Among 11 crystals that contain antimony, the aim was to find one whose volume per atom is 26.725 Å³, give or take 0.300 Å³. Each candidate was calculated in turn with optB88-vdW, using CP2K.

We already have the mean atomic mass for all of them, as listed here.

\begin{tabular}{lrr}
\hline
candidate & structure & mean atomic mass (u) \\
\hline
SrSn2Sb2 & P-3m1 & 113.7 \\
BiSbTeSe2 & R3m & 123.3 \\
AlBSbN & Cm & 43.4 \\
SrMg2Sb2 & P-3m1 & 76.0 \\
AlGa4Sb5 & I-4m2 & 91.5 \\
Sc2AlSb3 & P-6m2 & 80.4 \\
Al7Sb2P5 & R3m & 41.9 \\
Ge2SnSb2S6 & R3m & 63.6 \\
In8SbAs6P & Cm & 95.1 \\
AlGa4Sb5 & Imm2 & 91.5 \\
Al2SbAs & P-4m2 & 62.7 \\
\hline
\end{tabular}

I chose candidates with one trend in mind: in earlier results for crystals that contain antimony, those with a higher mean atomic mass tend to have a larger volume per atom.

The first candidate was In8SbAs6P, with a volume per atom of 30.407 Å³. That is too high, so the next candidate had a lower mean atomic mass: SrMg2Sb2, at 76.0 u. It gave 31.067 Å³. The value for SrMg2Sb2 moved away from the target rather than towards it, a sign that the mean atomic mass alone doesn't decide things. With the result too high, I turned to Al2SbAs, which has a lower mean atomic mass (62.7 u), and obtained 26.810 Å³. So this is the crystal in question, and the search ended after three runs.